### Tuning the maximum gap near the Fermi level of YScAl4N6 (Cm) by share of N replaced by C

We seek the share of N replaced by C that brings the maximum gap near the Fermi level of YScAl4N6 (Cm) to 1.52 eV. The tolerance is 0.06 eV. Calculations use PBE in Quantum ESPRESSO. Calculations are available only at 0, 5.56, 8.33 and 16.67 %.

We start at 0 %. This gives 2.61 eV. The search began at an end of the available settings. That result exceeds the target. The next candidate is 8.33 %, on the only side left. It yields 1.53 eV. The target is reached within the tolerance. In total, two runs were made.